For ZnSnO3 (R32), the biaxial strain in the (0001) plane is sought at which the band gap comes to 1.054 eV (within 0.008 eV). Calculations with PBE in VASP were used for this. Only a fixed set of settings can be used for the runs, namely -2.4, -1.2, 0, +1.2 and +2.4 %.

Starting at +1.2 %, the result is 0.911 eV.

This is too low, and from one run the direction to go is not known, so a second run is made at 0 %. It gives 0.981 eV.

From a straight line through the two most recent results, the target should be met near −1.3 %. The run was made at −1.2 %, the nearest possible setting, giving 1.034 eV.

The direction was correct but the step was too short. At −2.4 %, further along, 1.072 eV is obtained.

The search ends without a match. The settings −2.4 % and −1.2 % are neighbours and bracket the target of 1.054 eV, yet both results lie outside the tolerance. −2.4 % comes closest, giving 1.072 eV, and linear interpolation places the target at about −1.8 %.